At what biaxial strain in the (100) plane does the volume per atom of K2GeSnCl6 (Pm) reach 28.79 Å³, to within 0.06 Å³? Calculations with PBEsol in VASP answer the question. Any answer has to come from a short list, since runs are available at -1.5, -0.75, 0, +0.75 and +1.5 % and nowhere in between.

At +1.5 %, the starting point, the result is 29.98 Å³.

At this point the value is too high. It is well established that stretching a crystal usually gives it more volume, so +0.75 % is the sensible next step. It gives 29.69 Å³.

Drawing a straight line through the two most recent results puts the target near -1.58 %. We run at -1.5 %, the closest setting on offer, and get 28.80 Å³.

That lies within the tolerance, and no further runs are needed.